## Search among crystals that contain nitrogen for a crystal with a set mean nearest-neighbour distance

The question addressed is which of 11 crystals that contain nitrogen has a mean nearest-neighbour distance of 1.9146 Å, within 0.0200 Å. The mean nearest-neighbour distance is calculated one candidate at a time with PET-MAD-S 1.6+D3(BJ) in UPET 0.3.1. The table below lists the known mean atomic mass of each candidate.

| candidate | structure | mean atomic mass (u) |
|---|---|---|
| BaSr3H6Se12N2 | P-6 | 57.58 |
| Al2In4AsPN4 | Cm | 56.26 |
| AlGa2N3 | Imm2 | 34.74 |
| Al2B4SbN5 | Amm2 | 24.08 |
| Ga2PN | Pmc2_1 | 46.11 |
| InB7P4N4 | Pmm2 | 23.15 |
| BaSrHN | Cm | 59.99 |
| TiBrN | Pmmn | 47.26 |
| GaAlN2 | P3m1 | 31.18 |
| ZnSnN2 | R3m | 53.03 |
| Al5GaN6 | P3m1 | 24.06 |

For crystals that contain nitrogen, it is known from earlier results that a higher mean atomic mass mostly goes with a larger mean nearest-neighbour distance. Candidates are chosen with this in mind.

A first calculation was made for Al2In4AsPN4, giving 2.0820 Å.

The last result lies above the target, which points to a crystal with a lower mean atomic mass. TiBrN, at 47.26 u, produces 2.1959 Å.

With TiBrN, the result moved in the wrong direction, contrary to the rule of thumb. The mean atomic mass alone is evidently not decisive, and the search was carried on. Since the result was too high, AlGa2N3 was chosen next for its lower mean atomic mass of 34.74 u. A value of 1.9027 Å was obtained.

The result matches the target, 1.9146 Å, and this crystal is accepted. The search is completed after three runs.